Search over pressure for a target lattice parameter c of KLiTa2O6 (R32)

The aim is a lattice parameter c of 13.64 Å for KLiTa2O6 (R32), within 0.01 Å, and the pressure needed for it is determined by calculation (PET-MAD-S 1.6+D3(BJ), UPET). For this question, results can be obtained at 0, 1.5, 3 and 4.5 GPa only.

A first run was made at 0 GPa, giving 13.73 Å. Because pressure usually shortens the lattice parameters, a value that is too high indicates on which side the next setting should lie. The run is therefore made with 1.5 GPa. It gives 13.70 Å. According to a straight line through the last two points, the target lies at about 4.5 GPa. A run at the nearest setting, 4.5 GPa, yielded 13.64 Å. The result lies within the tolerance of the target, and no further runs are made. In total, three runs were required.

A summary of all runs is given below, arranged in the order of their execution.

| pressure (GPa) | c (Å) |
|---|---|
| 0 | 13.73 |
| 1.5 | 13.70 |
| 4.5 | 13.64 |